### Finding a target shear modulus among crystals that contain aluminium

This search covers 10 crystals that contain aluminium. The target is a shear modulus of 95.81 GPa, within 4.00 GPa. We run MACE-MPA-0 in MACE 0.3.16 for one candidate at a time. For each candidate, the volume per atom is known from earlier work. Here are the values.

| candidate | volume per atom (Å³) |
|---|---|
| La2AlGaO6 (C2/m) | 11.649 |
| TaAlCo5Ru (Pmm2) | 12.254 |
| Sc2AlGa3PN5 (P3) | 13.549 |
| Al4AsP3 (Amm2) | 21.268 |
| AlIn5As2P4 (Cm) | 26.446 |
| Ba2AlRuO6 (Fm-3m) | 12.723 |
| Al3GaIn2N6 (Cm) | 12.405 |
| AlGa3InSb5 (Imm2) | 30.981 |
| Ti3V3Al2C4 (P3m1) | 11.811 |
| TaAlFe2 (Heusler) | 12.926 |

Which candidate comes next? For crystals that contain aluminium, earlier results help. A larger volume per atom there mostly means a lower shear modulus. The search begins with Ti3V3Al2C4, which gives 127.38 GPa. The result is too high, so we go to a larger volume per atom. The next candidate is Al4AsP3 (volume per atom 21.268 Å³). We get 42.40 GPa. The linear estimate for the volume per atom is about 15.324 Å³. No crystal left matches it exactly. Sc2AlGa3PN5 comes closest with 13.549 Å³ and gives 48.71 GPa. Too low. We move to a smaller volume per atom and choose TaAlCo5Ru, whose volume per atom is 12.254 Å³. The result is 76.29 GPa. After four runs, no crystal was found. The results point to a volume per atom from 11.811 Å³ to 12.254 Å³. None of the remaining candidates falls in this window. TaAlCo5Ru came closest, at 76.29 GPa.